Finding the share of Cd replaced by Zn that gives CdHgTeS (R3m) the maximum zone-centre vibration frequency I want

The aim is to locate the share of Cd replaced by Zn for which the maximum zone-centre vibration frequency of CdHgTeS (R3m) comes to 247.54 cm⁻¹ within 2.00 cm⁻¹, using PET-OMat-S in UPET. The choice is restricted to 0, 33.3, 66.7 and 100 %, since those are the only settings at which runs can be made.

A first calculation at 66.7 % comes out at 276.30 cm⁻¹.

That is higher than wanted. To find out in which direction to move, a second run was done at 0 %, with the result 247.15 cm⁻¹.

The result is within the tolerance, which ends the search after two runs.